Goal: find the strain along a shortest lattice vector under uniaxial stress at which the mean nearest-neighbour distance of MoSeS (single layer) reaches 2.449 Å, within 0.001 Å. Calculations with PBE in GPAW 26.7.0 answer this. Calculations are available at 0, +1.2, +2.4 and +3.6 % and at no other settings.

A first calculation at 0 % yields 2.458 Å. The first run used an extreme setting and gave a value that is too high, so only settings on one side remain. Next is +2.4 %, which gives 2.452 Å. A straight line through the last two runs reaches the target at about +3.6 %. The nearest available setting is +3.6 %, which gives 2.448 Å. Target reached within the tolerance after three runs, so no further runs are needed.